In this section I look among 12 crystals that contain oxygen for one whose band gap is 2.129 eV, to within 0.100 eV. Each candidate was calculated in turn with SCAN, using GPAW 26.7.0. The geometries come from an earlier relaxation with PBE. I list here the mean atomic mass of the candidates, a quantity already available for all of them.

| candidate | mean atomic mass (u) |
|---|---|
| LiTaO3 (R3c) | 47.18 |
| AlGa2InO6 (Cm) | 37.72 |
| Mg2GeSnO6 (R3) | 33.59 |
| NbCuO3 (R-3c) | 40.89 |
| SrCaZr2O6 (P4/mmm) | 40.61 |
| InCuO2 (P6_3/mmc) | 52.59 |
| TiGeO3 (P4mm) | 33.70 |
| AlGaCu2O4 (P-3m1) | 35.97 |
| NaCu4S3O (P3m1) | 43.26 |
| HfTi3O8 (Cmmm) | 37.51 |
| TaAsO4 (Cmmm) | 53.31 |
| SiO2 (I4_1/amd) | 20.03 |

In earlier results for crystals that contain oxygen, the mean atomic mass and the band gap have mostly moved in opposite directions, a higher mean atomic mass going with a smaller band gap. I follow this trend in picking the next candidate.

The search starts with NbCuO3. Its band gap is 0.468 eV. This is too low, so I turned to a crystal with a lower mean atomic mass: Mg2GeSnO6, whose mean atomic mass is 33.59 u. It gives 2.829 eV. A linear estimate from the last two results places the target near a mean atomic mass of 35.75 u. The closest remaining candidate is AlGaCu2O4 (35.97 u), which gives 1.438 eV. From the last two results, a linear estimate gives a mean atomic mass of about 34.79 u for the target. The candidate left with the closest mean atomic mass is TiGeO3 (33.70 u), and it gives 2.153 eV. The search is over: this is the crystal that meets the target of 2.129 eV.